### Which of the silver-doped crystals has the wanted change in volume per atom

To find a crystal with a change in volume per atom of 2.38 %, within 0.20 %, among 14 silver-doped crystals, we calculate the change in volume per atom of the candidates one by one, with PBEsol in VASP.

For each candidate the distance to the site's neighbours is known from earlier calculations, and the values are as follows.

```
candidate   crystal structure                      defect  mean distance to neighbours (Å)
SrPb3Se2S2               R-3m  Ag-doped, cell of 32 atoms                            2.924
InAuTe2                   R3m  Ag-doped, cell of 28 atoms                            2.725
NiCu                   P4/mmm  Ag-doped, cell of 32 atoms                            2.561
Sr2MgSO6                Fm-3m  Ag-doped, cell of 40 atoms                            2.191
Li2CuO2                  Immm  Ag-doped, cell of 25 atoms                            2.121
AlPtMo6                  Pm-3  Ag-doped, cell of 32 atoms                            2.788
Cu3AsS4                 P-43m  Ag-doped, cell of 32 atoms                            2.446
HfTiB4                 P6/mmm  Ag-doped, cell of 24 atoms                            2.453
MgNi                CsCl type  Ag-doped, cell of 32 atoms                            2.692
ZrTi2PtSi4                 Pm  Ag-doped, cell of 32 atoms                            2.690
In2Au2SnSb               Pmm2  Ag-doped, cell of 24 atoms                            3.100
Ir                        fcc  Ag-doped, cell of 27 atoms                            2.747
ZnCd3Se2S2               P3m1  Ag-doped, cell of 32 atoms                            2.554
CuSe2                    Pnnm  Ag-doped, cell of 24 atoms                            2.676
```

Among silver-doped crystals, a larger distance to the site's neighbours has mostly gone with a smaller change in volume per atom in earlier results. We use this to decide which candidate to try. The first candidate is Ag-doped ZrTi2PtSi4, and its change in volume per atom comes out as 1.81 %. That is too low, so we turn to a crystal with a smaller distance to the site's neighbours: Ag-doped NiCu, whose distance to the site's neighbours is 2.561 Å. It gives 1.90 %. The result falls short of the target. Next comes Ag-doped HfTiB4, with a smaller distance to the site's neighbours of 2.453 Å, and it gives 2.54 %. So this is the crystal in question, and no further candidates need to be checked.